**Searching over the strain along [0001] under uniaxial stress for a wanted Fermi velocity in Cd2TeSe (R-3m)**

At which strain along [0001] under uniaxial stress does the Fermi velocity of Cd2TeSe (R-3m) reach 4.5 ×10⁵ m/s, within 0.1 ×10⁵ m/s? Calculations with WC in FLEUR MaX-R8.1 should answer this. Before the calculations, each structure was relaxed with PBEsol. Calculations can be done at -1.2, 0, +1.2 and +2.4 % and at no other setting.

The first run, at 0 %, gives 4.7 ×10⁵ m/s. That is too high. One run alone does not tell which way to go, so the next is at +1.2 %. It gives 4.9 ×10⁵ m/s.

A linear estimate from the last two points puts the target near -1.2 %. We run the closest available setting, -1.2 %, and get 4.5 ×10⁵ m/s. Good enough. The search is finished.